For WGe3Pb3O12 (R3), the biaxial strain in the (0001) plane is sought that gives a volume per atom of 17.50 Å³ to within 0.04 Å³. Each setting is evaluated with PBEsol in Quantum ESPRESSO 7.5. Because the runs were restricted to -2, -1, 0, +1 and +2 %, intermediate settings are not considered here.

The search begins at 0 %, where the result is 17.09 Å³. It is known that stretching a crystal usually gives it more volume. With the current value too low, the search therefore continues at +1 %, where the result is 17.30 Å³. A straight line through the last two runs reaches the target at about +2.0 %. The nearest available setting is +2 %, which gives 17.52 Å³. With this value inside the tolerance, no further runs are needed.

The following table collects every run described in this article, arranged in the sequence in which it was performed.

<table>
<tr><th>strain (%)</th><th>volume per atom (Å³)</th></tr>
<tr><td>0</td><td>17.09</td></tr>
<tr><td>1</td><td>17.30</td></tr>
<tr><td>2</td><td>17.52</td></tr>
</table>